## Crystals of space group R3m: search for a prescribed effective hole mass

Calculations with LAK in VASP 6.6.1 are carried out on 11 crystals of space group R3m, one at a time, to find one with an effective hole mass of 0.49 mₑ, within 0.05 mₑ. All calculations were performed on structures that had been relaxed beforehand with PBEsol. The following table gives the band gap of each candidate, taken from previous calculations.

\begin{tabular}{lr}
\hline
candidate & band gap (eV) \\
\hline
Zn4PbSe5 & 1.0 \\
Ga5SbAs2P2 & 0.3 \\
GaIn3P4 & 1.4 \\
Zn5SeS4 & 2.7 \\
MgScGaO4 & 4.1 \\
MgZn3Cd3Se7 & 1.8 \\
InNO3 & 2.3 \\
Ca3BiPO8 & 2.1 \\
MgPb4TeSe4 & 1.0 \\
Sc2AlIn2N5 & 1.7 \\
Pb5Te2Se2S & 1.0 \\
\hline
\end{tabular}

Among crystals of space group R3m, a larger band gap has mostly been found together with a larger effective hole mass in earlier results, and the search is directed accordingly.

For MgPb4TeSe4, the first crystal considered, the calculation gives 0.17 mₑ.

As the result is too low, a candidate with a larger band gap is taken next. For GaIn3P4 (1.4 eV), the calculation gives 0.25 mₑ.

A straight line through the last two results places the target at a band gap of about 2.6 eV. Of the remaining candidates, Zn5SeS4 comes closest, at 2.7 eV, and gives 0.48 mₑ.

This crystal is therefore the one sought, and the search ends after three runs.